Using PBE in VASP 6.6.1, we search for the biaxial strain in the (010) plane at which IrRu3O8 (Cmmm) has an in-plane stress of 9.1 GPa, to within 1.0 GPa. Calculations are available only at -2, -1, +1 and +2 %.

We begin at +1 %, which gives 6.2 GPa. The value so far is too low. Since more stretching needs more tensile stress, the next run used +2 %, which gave 11.7 GPa. Although 9.1 GPa falls between the results for the adjacent settings +1 % and +2 %, neither lies within the tolerance. The closest result is 11.7 GPa, from +2 %. A linear estimate between the two places the target at about +1.5 %.